Finding the biaxial strain in the (001) plane at which Si2Ge3Sn (I-4m2) reaches a set minimum optical phonon frequency

Goal: the biaxial strain in the (001) plane at which the minimum optical phonon frequency of Si2Ge3Sn (I-4m2) reaches 65 cm⁻¹, within 1 cm⁻¹. Calculations use PBEsol in VASP. The choice is limited to -1.5, -0.75, 0, +0.75 and +1.5 %. Runs at other settings are not possible.

The first run is at 0 %. It gives 60 cm⁻¹. The value lies below the target. A second run at -0.75 % should show the direction. It gives 58 cm⁻¹. By a straight line through the last two results, the target lies near +1.88 %. +1.5 % is the closest setting available. It yields 64 cm⁻¹. The target was 65 cm⁻¹. This result is within the tolerance. No further runs are needed.